Search among films that contain barium for a crystal with a given work function

This search looked for a crystal among 8 films that contain barium whose work function was 3.765 eV to within 0.070 eV. Each candidate was calculated separately with PBE in CP2K 2026.2. Values of mean nearest-neighbour distance for each candidate, taken from earlier calculations, were as follows.

```
candidate          crystal structure                     film  mean nearest-neighbour distance (Å)
BaSr(010)                          –  13 Å, Ba at the surface                                4.131
Ba3Sr2Si5(001)                     –  10 Å, Sr at the surface                                2.870
BaRu2As2(101)                 I4/mmm                    7.9 Å                                2.633
Ba3Zn6Bi2As4(101)                  –  12 Å, Bi at the surface                                2.731
BaCr2As2(101)                 I4/mmm                    3.9 Å                                2.626
BaNi2As2(110)                   C2/m                   11.8 Å                                2.504
BaSr2Ca(010)                       –  13 Å, Ca at the surface                                4.036
BaSi(001)                          –  10 Å, Ba at the surface                                2.883
```

Candidates were picked using a trend seen in earlier results for films that contain barium, where those with a larger mean nearest-neighbour distance mostly showed a smaller work function.

For the first candidate, BaSr(010), the calculated work function was 2.377 eV. To bring the value up toward the target, BaSi(001) was taken next for its smaller mean nearest-neighbour distance of 2.883 Å. The result was 2.442 eV. Since the last result fell short of the target, BaNi2As2(110) was tried next, as its mean nearest-neighbour distance of 2.504 Å was smaller. It gave 4.181 eV. The last two results, joined by a straight line, suggested a mean nearest-neighbour distance of about 2.595 Å. The next run was therefore for BaCr2As2(101), at 2.626 Å, and gave 3.745 eV. This crystal was accepted as the one sought, which ended the search.